Which of 12 crystals of four elements has a maximum zone-centre phonon frequency without LO shift of 695 cm⁻¹, within 20 cm⁻¹? The maximum zone-centre phonon frequency without LO shift is calculated with SevenNet-l3i5 in SevenNet, one candidate at a time.

Earlier calculations provide the volume per atom for all candidates, as shown here.

```json
[
  {"candidate": "LaTi2BiO6", "structure": "P4/mmm", "volume per atom (Å³)": 12.403},
  {"candidate": "ScTaSn2O6", "structure": "Pmm2", "volume per atom (Å³)": 14.185},
  {"candidate": "Ba2TiWO6", "structure": "P4/mmm", "volume per atom (Å³)": 13.860},
  {"candidate": "BaCaHf2O6", "structure": "Amm2", "volume per atom (Å³)": 14.335},
  {"candidate": "La2ScAlO6", "structure": "R-3", "volume per atom (Å³)": 12.340},
  {"candidate": "AlAgPtIr", "structure": "P4mm", "volume per atom (Å³)": 15.488},
  {"candidate": "Al3Ga2InP6", "structure": "Cm", "volume per atom (Å³)": 21.648},
  {"candidate": "Ni2Pd3PtSi3", "structure": "Amm2", "volume per atom (Å³)": 13.416},
  {"candidate": "Zr2TiWSi4", "structure": "Pm", "volume per atom (Å³)": 16.072},
  {"candidate": "ScRuBi2O6", "structure": "P4/mmm", "volume per atom (Å³)": 13.049},
  {"candidate": "ZnGeSeC", "structure": "I2_12_12_1", "volume per atom (Å³)": 17.596},
  {"candidate": "ScGaSi2O7", "structure": "C2", "volume per atom (Å³)": 11.171}
]
```

Among crystals of four elements, a larger volume per atom has mostly gone with a lower maximum zone-centre phonon frequency without LO shift in earlier results. The choice of the next candidate relies on this, within crystals of four elements only.

The first candidate is Ni2Pd3PtSi3, with a maximum zone-centre phonon frequency without LO shift of 382 cm⁻¹. The result falls short of the target. Next is ScGaSi2O7, whose volume per atom is smaller at 11.171 Å³, and it gives 1091 cm⁻¹. A linear estimate through the last two points gives a volume per atom of about 12.425 Å³, so LaTi2BiO6, at 12.403 Å³, is next. It yields 645 cm⁻¹. Drawing a straight line through the last two results gives a volume per atom near 12.265 Å³. La2ScAlO6, with 12.340 Å³, is the closest left and gives 696 cm⁻¹. This crystal is the one that was looked for. No further candidates are checked.